The density of SrRuO3 (I4/mcm) as a function of biaxial strain in the (001) plane

The question here concerns SrRuO3 (I4/mcm): for what biaxial strain in the (001) plane is its density equal to 6.712 g/cm³, within 0.010 g/cm³? I address it with PBEsol, as implemented in VASP. The available data are limited to the settings -1.5, 0, +1.5 and +3 %.

The run at 0 %, with which I began, gives 6.597 g/cm³. It is known that stretching a crystal usually lowers its density. With the current value too low, this points me towards -1.5 %, where the result is 6.709 g/cm³. The result falls within the tolerance, and two runs were enough to reach it.